This search aims to find the biaxial strain in the (010) plane at which SiCO4 (P2) attains a band gap of 8.750 eV, to within 0.010 eV, using HSE06@PBE calculations in GPAW 26.7.0. The calculations start from structures that had already been relaxed with PBEsol. Because the runs could be performed only at -3.6, -2.4, -1.2 and 0 %, the search for the wanted value is restricted to these settings.

Starting at 0 %, the calculation returns 8.621 eV. With the first run at a limit of the range and its value too low, the search could move in one direction only. It turned next to −2.4 %, and the result was 8.824 eV. A straight line through the last two runs reaches the target at about −1.5 %. The nearest available setting is −1.2 %, which gives 8.751 eV. That is close enough to the target of 8.750 eV, and the search is complete after three runs.

For reference, the runs discussed so far are gathered below in the sequence in which they were performed.

```
strain (%)  band gap (eV)
0                   8.621
−2.4                8.824
−1.2                8.751
```